Task for AlB2SbP2 (P3m1): tune the pressure until the mean nearest-neighbour distance hits 2.0795 Å, within 0.0030 Å. All runs use PET-OMat-S+D3(BJ) in UPET 0.3.1. The setup allows runs at 0, 2.5, 5 and 10 GPa and at no other settings.

First run at 0 GPa: 2.1097 Å. We know that pressure usually brings the atoms closer together. With the value too high, the next setting is 2.5 GPa, and it returns 2.0931 Å. Drawing a straight line through the last two points puts the target near 4.5 GPa. At 5 GPa, the nearest option, we obtain 2.0779 Å. This is within the tolerance, so the search stops here.